Finding the share of Ga replaced by In that gives GaSbTeSe2 (single layer) a chosen lattice parameter a

This section looks for the share of Ga replaced by In at which GaSbTeSe2 (single layer) has a lattice parameter a of 4.0418 Å. A deviation of 0.0070 Å is allowed. The calculations use PBEsol in GPAW. We were limited to runs at 0, 33.3, 66.7 and 100 %.

A first run is made at 66.7 %. It gives 4.0018 Å. This value is too low. One run does not show which way to go. So a second run is made at 33.3 %. It gives 3.9571 Å.

I drew a straight line through the last two results. It meets the target at about 97 %. The nearest setting is 100 %, which gives 4.0440 Å. This result is within the tolerance of the target. The search ends here.

The following table gives each run in the order of calculation.

```
share replaced (%)   a (Å)
66.7                4.0018
33.3                3.9571
100                 4.0440
```